Strain along [110] under uniaxial stress as a route to a target volume per atom in In2SbAs (P-4m2)

Calculations with r2SCAN in VASP 6.6.1 are used to find the strain along [110] under uniaxial stress at which In2SbAs (P-4m2) has a volume per atom of 31.918 Å³. A deviation of up to 0.008 Å³ is accepted. The available settings are -1, -0.5, 0, +0.5 and +1 %, and no others can be run.

At +0.5 %, the first value is 31.875 Å³.

So far the result is too low. It is known that stretching a crystal usually gives it more volume. This points to +1 % as the next setting, which gives 31.920 Å³.

That lies within the tolerance around the target of 31.918 Å³. The search stops here.